Which share of Si replaced by Ge brings Si (Ia-3) to the target density of states near the Fermi level?

We want the share of Si replaced by Ge that brings the density of states near the Fermi level of Si (Ia-3) to 0.11 states/eV per atom, allowing 0.01 states/eV per atom either way. Calculations with PBE in CP2K settle this. The settings we can compute are limited to 12.5, 50, 87.5 and 100 %.

To begin with, we calculate at 87.5 % and get 0.20 states/eV per atom.

We are above the target but do not yet know which way to go, so we also run at 50 %. That gives 0.15 states/eV per atom.

A linear estimate based on the last two runs gives about 20 %. The closest available choice is 12.5 %, which yields 0.11 states/eV per atom.

That falls within the tolerance, which finishes the search after three runs.